This search addresses the biaxial strain in the (001) plane at which KLi4NbO5 (P-1) attains a density of 3.46 g/cm³ (tolerance 0.01 g/cm³), using UPET at the PET-OMAD-S+D3(BJ) level. The search was confined to the discrete settings -1.5, 0, +1.5 and +3 %.

The first run, at +3 %, gives 3.39 g/cm³. The value obtained so far was too low. Since stretching a crystal usually lowers its density, the search was moved to +1.5 %, where 3.46 g/cm³ was obtained. The tolerance is therefore satisfied, and the search was completed after two runs.